The aim is to find the share of S replaced by Se at which the lattice parameter b of FeS2 (Pnnm) reaches 5.589 Å, within 0.020 Å. Calculations with PBE in Quantum ESPRESSO are used to answer this. Calculations are available only at the settings 0, 25, 50, 75 and 100 %.

Starting at 100 %, the calculation produces 5.776 Å. First run: extreme setting, value too high. Only the settings on one side remain, so 75 % comes next. Result: 5.691 Å. A linear estimate from the last two results places the target near 45 %. The closest setting that can be used is 50 %, and it yields 5.595 Å. Since this value is within the tolerance of the target value, no further runs are needed.